**Screening of crystals that contain indium for a given effective hole mass**

We looked for an effective hole mass of 1.47 mₑ, within 0.05 mₑ, among 12 crystals that contain indium. One candidate at a time was calculated with LDA in Quantum ESPRESSO. Earlier calculations provide the band gap for every candidate. These values are given in the following table.

| candidate | band gap (eV) |
|---|---|
| Al3InP4 (P-4m2) | 1.4 |
| Al2GaInS6 (R3) | 1.6 |
| YInN2 (R-3m) | 1.9 |
| Rb2In2Br3F3 (R3m) | 2.3 |
| Al2Ga2InP5 (Imm2) | 1.3 |
| Al4InSbAs4 (Imm2) | 0.9 |
| InBO3 (R-3c) | 3.2 |
| GaInN2 (R-3m) | 0.5 |
| Ga3InP4 (P-4m2) | 1.3 |
| AlInHgSe4 (I-4) | 0.8 |
| Al2InAsP2 (P3m1) | 0.6 |
| InBN2 (P-4m2) | 0.9 |

The search is guided by a trend seen in earlier results for crystals that contain indium. In these, a larger band gap is mostly accompanied by a larger effective hole mass.

1. The first calculation, for Al2Ga2InP5, gave 0.25 mₑ.
2. The value was too low. The next candidate, InBO3, has a larger band gap of 3.2 eV, and it gave 1.46 mₑ.

It is therefore the crystal that was looked for. The search required two runs.